Crystals that contain germanium: search for a set band gap

The aim was to find which of 10 crystals that contain germanium had a band gap of 3.601 eV, within 0.100 eV. The band gap was calculated with PW91 in GPAW 26.7.0, one candidate at a time. Structural relaxation had been carried out earlier with a different method, PBE. For all candidates, the mean atomic mass had been known in advance:

| candidate | structure | mean atomic mass (u) |
|---|---|---|
| In2CdGeO6 | P-6m2 | 51.1 |
| Au2Ge2S5 | P-3m1 | 77.7 |
| SiGeO4 | R-3m | 27.5 |
| GeO2 | P3_221 | 34.9 |
| NiPtGe2 | Pmn2_1 | 99.8 |
| Si2GeO6 | C2 | 25.0 |
| Zn2GeSnN4 | Pc | 47.3 |
| SiGe6Sn5 | P31m | 88.1 |
| Mn2CoCuGe2 | P-6m2 | 62.9 |
| Hf3GeO8 | Cmmm | 61.3 |

In earlier results for crystals that contain germanium, those with a higher mean atomic mass had mostly shown a smaller band gap. The candidates were selected on this basis. The first candidate, In2CdGeO6, gave a band gap of 0.000 eV. The value lay below the target. Si2GeO6, with a lower mean atomic mass of 25.0 u, was calculated next and gave 4.550 eV. The linear estimate from the last two results pointed to a mean atomic mass of about 30.4 u, and SiGeO4, whose mean atomic mass was 27.5 u, came closest of the remaining crystals. It gave 3.650 eV. This crystal was the one sought, and no further candidates were examined.